### Pressure as a control on the lattice parameter b of AuO2F6 (P-1)

The study seeks the pressure at which AuO2F6 (P-1) has a lattice parameter b of 4.87 Å, within 0.01 Å. We run vdW-DF-C09 in SIESTA to find it. Runs are available at 0, 1.5, 3 and 4.5 GPa and at no other setting.

We start at 0 GPa and obtain 4.98 Å. The value so far is too high. Since pressure usually shortens the lattice parameters, the search moves to 3 GPa, which gives 4.80 Å. A straight line through the two latest points meets the target near 1.8 GPa. At 1.5 GPa, the closest available setting, we obtain 4.87 Å. That meets the target of 4.87 Å within the tolerance, and the search stops after three runs.